A target density of 2.535 g/cm³ for Na2Li3F5 (I4/mmm), within 0.010 g/cm³, is approached by varying the biaxial strain in the (001) plane, with each run computed using PBE in CP2K 2026.2. The search was confined to the discrete settings -3, -1.5, 0, +1.5 and +3 %.

The first run, at −1.5 %, gives 2.589 g/cm³. The value obtained so far was too high. Since stretching a crystal usually lowers its density, the search was moved to +1.5 %, where 2.477 g/cm³ was obtained. Linear estimation based on the last two runs gives a setting of about −0.1 %. The run at 0 %, the closest available, results in 2.533 g/cm³. With this value, the target of 2.535 g/cm³ is reached within the tolerance after three runs, and the search was stopped.